We seek the share of As replaced by N at which the Young's modulus of BAs (zinc blende) reaches 840 GPa within 30 GPa, using calculations with GFN1-xTB in tblite 0.8.0. Calculations are available only at 0, 25, 50, 75 and 100 %.

Starting at 0 %, the result is 304 GPa. The first run, at the limit of the available settings, gave too low a value. Only the settings on one side are left, and 50 % is tried next: 402 GPa. Continuing in the same direction to 75 % gives 517 GPa, as the last step was not large enough. The result moved toward the target without reaching it, so we continue to 100 %, which gives 825 GPa. The target of 840 GPa is thus met within tolerance, after four runs.